We want the biaxial strain in the (10-10) plane that brings the density of Rh3Ru7 (P3m1) to 12.436 g/cm³, allowing 0.020 g/cm³ either way. Calculations with PBEsol in VASP settle this. The settings we can compute are limited to 0, +1, +2 and +3 %.

To begin with, we calculate at 0 % and get 12.611 g/cm³. With the value too high at this point, the physics helps: stretching a crystal usually lowers its density. Following that, the next setting is +2 %, which gave 12.278 g/cm³. The linear estimate from the last two runs is about +1.1 %. The nearest setting we can use is +1 %, and it gives 12.444 g/cm³. That is inside the tolerance for a target of 12.436 g/cm³, so we stop after three runs.